### Lattice parameter a of BeTe (zinc blende) as a function of pressure

Calculations with LDA in Quantum ESPRESSO 7.5 are carried out at several settings of pressure in order to determine where the lattice parameter a of BeTe (zinc blende) reaches 5.5159 Å, within 0.0030 Å. The set of admissible settings is restricted to 0, 0.5, 1, 1.5 and 2 GPa.

Starting at 0 GPa, the value obtained is 5.5576 Å.

With the value too high, the relation that pressure usually shortens the lattice parameters determines the side on which to continue. The run at 1 GPa returns 5.5299 Å.

The straight line through the two latest results crosses the target at about 1.51 GPa. Accordingly, the next run is made at 1.5 GPa, the closest available setting. It gives 5.5167 Å.

As this lies within the tolerance, the search terminates here.